# Determination of the biaxial strain in the (001) plane yielding a specified density for HfO2 (P4_2/nmc)

For HfO2 (P4_2/nmc), the biaxial strain in the (001) plane that brings the density to 10.796 g/cm³ within 0.030 g/cm³ was sought through calculations with MACE-MPA-0 in MACE. The settings available for the runs are limited to -3, -2, -1 and 0 %.

At -1 %, the first calculation yielded 10.527 g/cm³. Because stretching a crystal usually lowers its density, a value that is too low indicates on which side the next setting should lie. Accordingly, -2 % was tried, with a result of 10.696 g/cm³. By a linear estimate, the target is reached at about -2.6 %. The run at the nearest setting, -3 %, yielded 10.861 g/cm³. No setting was found to meet the target. Results for -3 % and -2 %, which are adjacent among the available settings, enclose 10.796 g/cm³, yet both lie outside the tolerance. Linear interpolation places the target near -2.6 %. The closest result, 10.861 g/cm³, was obtained for -3 %.

The runs described above are listed in the following table in the order in which they were performed.

```
strain (%),density (g/cm³)
-1,10.527
-2,10.696
-3,10.861
```